# Selection among crystals of two elements by maximum zone-centre phonon frequency without LO shift

Problem: from 10 crystals of two elements, find a crystal with a maximum zone-centre phonon frequency without LO shift of 1067 cm⁻¹ (tolerance 30 cm⁻¹). The maximum zone-centre phonon frequency without LO shift is computed with optB88-vdW in CP2K 2026.2 for one candidate at a time.

The table below gives the volume per atom of every candidate, taken from earlier calculations.

```
candidate          volume per atom (Å³)
GaRh (CsCl type)                  14.20
TiS (WC type)                     15.05
MoSi2 (I4/mmm)                    13.79
CuH (wurtzite)                     8.28
TaC (rock salt)                   11.15
MoTe2 (P6_3/mmc)                  27.21
CdAg (CsCl type)                  19.83
TiB2 (P6/mmm)                      8.57
TaN (WC type)                     10.85
TiSe2 (CdI2 type)                 22.45
```

For crystals of two elements, earlier results suggest that a larger volume per atom usually comes with a lower maximum zone-centre phonon frequency without LO shift, so the choice follows that trend.

First, CdAg is calculated, with a maximum zone-centre phonon frequency without LO shift of 118 cm⁻¹. This is too low, so a crystal with a smaller volume per atom is taken next: CuH, with 8.28 Å³. It gives 1088 cm⁻¹. With a result this close to 1067 cm⁻¹, this crystal is the one looked for, and the search is complete.